# Data on In (I4/mmm): pressure and the resulting product of resistivity and mean free path

The aim is to find the pressure at which the product of resistivity and mean free path of In (I4/mmm) reaches 6.875 ×10⁻¹⁶ Ω m², to within 0.030 ×10⁻¹⁶ Ω m². The product of resistivity and mean free path is calculated with WC in SIESTA. Calculations are available only at the following settings: 0, 0.5, 1 and 2 GPa.

The first run, at 0 GPa, gives 7.143 ×10⁻¹⁶ Ω m². With the first value too high at an end of the available range, all remaining settings lie on one side of it. Next comes 0.5 GPa, at which the result is 7.048 ×10⁻¹⁶ Ω m². A linear estimate based on the last two runs gives about 1.41 GPa. Taking the nearest available setting, 1 GPa, the result is 6.937 ×10⁻¹⁶ Ω m². This is closer, but not yet close enough, so 2 GPa is tried next, further in the same direction. It gives 6.794 ×10⁻¹⁶ Ω m². Between the adjacent settings 1 GPa and 2 GPa the result passes through the target of 6.875 ×10⁻¹⁶ Ω m², but neither value is within the tolerance, so no setting is found. Of the two, 1 GPa comes closest, at 6.937 ×10⁻¹⁶ Ω m². By linear interpolation the target corresponds to approximately 1.43 GPa.